Target: a volume per atom of 31.56 Å³ for K4Br2O (I4/mmm), with a tolerance of 0.02 Å³. We vary the strain along [110] under uniaxial stress and calculate each case with PET-MAD-S 1.6 in UPET. Only 0, +1, +2 and +3 % are possible settings for a run here.

The first calculation is at 0 %, and it gives 31.44 Å³. The value so far is too low. Since stretching a crystal usually gives it more volume, the next setting to try is +2 %, and it gives 31.70 Å³. Drawing a line through the last two points puts the target near +0.9 %. We take +1 %, the closest option, and get 31.56 Å³. This is close enough to 31.56 Å³, within the tolerance. The search ends after three runs.

Here are all of those runs together, in the order we ran them.

| strain (%) | volume per atom (Å³) |
|---|---|
| 0 | 31.44 |
| 2 | 31.70 |
| 1 | 31.56 |